# Locating a target minimum optical phonon frequency among crystals of space group R3m

The question is which of 12 crystals of space group R3m has a minimum optical phonon frequency of 102.0 cm⁻¹, within 1.0 cm⁻¹. The minimum optical phonon frequency is calculated with PET-OMAD-S in UPET, one candidate at a time.

The following table gives, for each candidate, the volume per atom obtained in earlier calculations.

```
candidate,volume per atom (Å³)
BeHg4Te4Se,30.87
GaIn4As5,27.19
Al4SbAs2P,23.65
Ga5Sb2As2P,24.39
GePb2C,24.59
Mg2ZnCd4Se7,26.73
GaIn3Bi2As2,31.35
SiGe2Pb,26.08
GaInAsP,24.08
CdHgS2,25.02
Al5B2P7,17.86
Si6GeC7,10.57
```

Earlier results for crystals of space group R3m show that those with a larger volume per atom mostly have a lower minimum optical phonon frequency. The choice of candidate follows this rule.

The calculation for CdHgS2, taken first, yields 29.9 cm⁻¹. Since the result is too low, Si6GeC7 is taken next, with its smaller volume per atom of 10.57 Å³. It gives 102.2 cm⁻¹. The crystal sought is thus found, its value meeting the target of 102.0 cm⁻¹ within the tolerance.